Selecting among crystals that contain tungsten by formation energy

This search covers 14 crystals that contain tungsten. The target formation energy is -0.650 eV/atom, with a tolerance of 0.100 eV/atom. One candidate at a time is calculated with r2SCAN, using VASP.

For each candidate, earlier calculations provide the volume per atom. The table collects these values.

```
candidate  structure  volume per atom (Å³)
TiWO5             C2                11.235
HfWSi           Pnma                16.419
Pt3W2Ge           Cm                15.223
ThWB4           Cmmm                11.380
WMoSO3          Amm2                12.746
Ca2CoWO6       Fm-3m                11.817
Ta5WN3            Cm                13.150
Sr2WO4        I4/mmm                14.182
HfNbW2Si4       Pmm2                15.802
Zr2W3Si4        C2/m                15.844
Hf3WO8          P2/m                12.176
Nb3W2Mo2        Fmm2                16.669
NbPdW2Si5         Cm                14.260
W3Mo5N8         P3m1                10.099
```

Among crystals that contain tungsten, a larger volume per atom mostly goes with a higher formation energy. Earlier results show this. We use it to choose the next candidate.

The first candidate is TiWO5. Its formation energy comes out at -2.709 eV/atom. This is below the target. A larger volume per atom should help. Pt3W2Ge has a volume per atom of 15.223 Å³, and its result is -0.061 eV/atom. By a straight line through the last two results, the target lies near a volume per atom of 14.336 Å³. We take NbPdW2Si5, whose volume per atom of 14.260 Å³ is closest among those left. It gives -0.217 eV/atom. Drawing a straight line through the two latest results gives a volume per atom of about 11.587 Å³. The nearest candidate left is ThWB4, with a volume per atom of 11.380 Å³. Its result is -0.556 eV/atom. This is within the tolerance of the target. This crystal is the one we were looking for.